The question: at which biaxial strain in the (0001) plane does the strain normal to the plane of Sc4Ga2PtIr (R-3m) reach -1.2 %, within 0.1 %? Calculations with PET-OMat-S in UPET answer it. Only the settings -1.6, -0.8, +0.8 and +1.6 % are open to us.

The first run, at -1.6 %, gives 1.5 %. So far the value is too high. We know that a crystal that is stretched in a plane usually gets thinner across it. The search therefore moves to -0.8 %. The result is 0.7 %. The last two runs define a straight line. That line hits the target at roughly +1.10 %. The run at +0.8 %, the nearest setting, gives -0.6 %. Fitting a straight line to the last two runs gives about +1.54 %. So the next run is at +1.6 %. It gives -1.2 %. The result is close enough to -1.2 %. The search is complete after four runs.